**Density of GeSnTeSe (Pmc2_1) as a function of biaxial strain in the (100) plane**

Question: at which biaxial strain in the (100) plane does the density of GeSnTeSe (Pmc2_1) reach 5.978 g/cm³, within 0.020 g/cm³? Answered by calculations with r2SCAN+rVV10 in VASP. Only the settings -2, -1, 0, +1 and +2 % are available for calculation.

First run, at 0 %: 5.926 g/cm³.

Result so far: too low. Known relation: stretching a crystal usually lowers its density. Next setting accordingly: -2 %. Value: 6.102 g/cm³.

The linear estimate is about -0.6 %, and the nearest setting available is -1 %. It gives 6.015 g/cm³.

No setting meets the target. The neighbouring settings -1 % and 0 % give results on either side of 5.978 g/cm³, but neither lies within the tolerance. The closer is -1 %, with 6.015 g/cm³. Linear interpolation between the two results reaches the target at about -0.6 %.